Using UPET 0.3.1 and PET-OMat-S+D3(BJ), the volume per atom of 14 crystals of space group Cm that contain oxygen is calculated one candidate at a time until a value of 13.325 Å³ within 0.100 Å³ is found. The table below lists the known mean atomic mass of each candidate.

```
candidate,mean atomic mass (u)
ScAlIn2O6,40
Mg2Zn2SiGeO8,29
Ta3NbO10,57
ScAlO3,24
TiZnWO6,44
Hf3VO8,60
MgCdSn2O6,47
NaLiAlCoO4,22
ScGa3O6,35
HfAlGaMoO8,42
ZrTi2VO8,30
Zr3SnO8,43
Y2VInO7,41
Hf2TiVO8,49
```

Among crystals of space group Cm that contain oxygen, a higher mean atomic mass has mostly gone with a larger volume per atom in earlier results. The choice of candidate is guided by this.

1. The search starts with Mg2Zn2SiGeO8, which gives 11.575 Å³.
2. As the last value lies below the target, ScAlIn2O6, with a higher mean atomic mass of 40 u, follows. It yields 11.963 Å³.
3. With the result too low, MgCdSn2O6 is calculated next, as its mean atomic mass of 47 u is higher. The value obtained is 13.099 Å³.
4. From a straight line through the two most recent points, a mean atomic mass of about 48 u is expected to meet the target. Among those left, Hf2TiVO8 (49 u) is nearest, and its result is 13.280 Å³.

This result is close enough to 13.325 Å³, and the crystal is taken as the one sought. In total, four runs were made.